This section records a search for the pressure at which the band gap of TiSiSn2O8 (P3m1) equals 3.32 eV to within 0.02 eV. All runs used PBE+U in VASP. Before the calculations, the crystal structures had been relaxed with PBEsol. My runs can be set up at 0, 1, 2, 3 and 4 GPa and nowhere else.

The first run, at 0 GPa, gives 3.06 eV. My first run used a setting at one end of the range, and its value came out too low. That leaves only the settings on one side, so I ran 2 GPa next. It gives 3.23 eV. A straight line through the last two runs reaches the target at about 3.1 GPa. The nearest setting available is 3 GPa, which gives 3.31 eV. This is within the tolerance, so I ended the search here.